We want the share of P replaced by As that brings the density of SnP (rock salt) to 6.116 g/cm³, give or take 0.040 g/cm³. Calculations with PBE, run in the unnamed plane-wave code, are used to find it. The set-up allows 0, 25, 50, 75 and 100 % only, so any answer has to come from one of these.

First run at 100 %: 6.567 g/cm³. Value too high on the first run, at the limit of the range. With only one side left to try, 50 % is the obvious next step. It returns 6.138 g/cm³. Inside the tolerance, so no further runs are needed. Two runs in all.